The volume per atom of crystals of four elements: finding a suitable crystal

Our task is to find, among 14 crystals of four elements, a crystal whose volume per atom equals 18.503 Å³ within 0.500 Å³. Calculations with PBEsol in GPAW are carried out for one candidate at a time.

For all candidates, the mean atomic mass is known in advance. The values are as follows.

| candidate | structure | mean atomic mass (u) |
|---|---|---|
| GaInCu2Se4 | I-4 | 78 |
| GaInAg2S4 | I-42m | 66 |
| Ba2LaNbO6 | C2/m | 60 |
| KYSn2O6 | I-42m | 46 |
| AlGa2InO6 | R3 | 38 |
| NbMoSiC | Pmm2 | 57 |
| AlGaIn2As4 | Pmm2 | 78 |
| BaNi2AsP | I4mm | 72 |
| LiScSeS | P3m1 | 41 |
| MgAg2GeSe4 | I-4 | 79 |
| TiNbSiGe | Pmmm | 60 |
| KAs4IO6 | P6/mmm | 47 |
| ScTaSn2O6 | P4/mmm | 56 |
| La2TiCuS6 | Fm-3m | 58 |

Among crystals of four elements, a higher mean atomic mass has mostly gone together with a larger volume per atom in earlier results. We use this tendency to choose among the candidates.

The first candidate is ScTaSn2O6. Its volume per atom comes out as 13.124 Å³. Too low a value calls for a higher mean atomic mass. The next candidate is BaNi2AsP, at 72 u, and it yields 18.623 Å³. This crystal is therefore the one sought, and the search ends here.